### The density of Ti4VCrC4 (C2/m) as a function of biaxial strain in the (001) plane

We searched for the biaxial strain in the (001) plane that brings the density of Ti4VCrC4 (C2/m) to 5.44 g/cm³ within 0.02 g/cm³, calculating each setting with LDA in the unnamed plane-wave code. Calculations are available only at -3.6, -2.4, -1.2 and 0 %, so the answer is limited to these settings.

The first run, at -3.6 %, gives 5.65 g/cm³. Given that stretching a crystal usually lowers its density, a value that is too high points toward -1.2 %, and the run there gave 5.45 g/cm³. That is close enough to the target, 5.44 g/cm³, and the search stops here after two runs.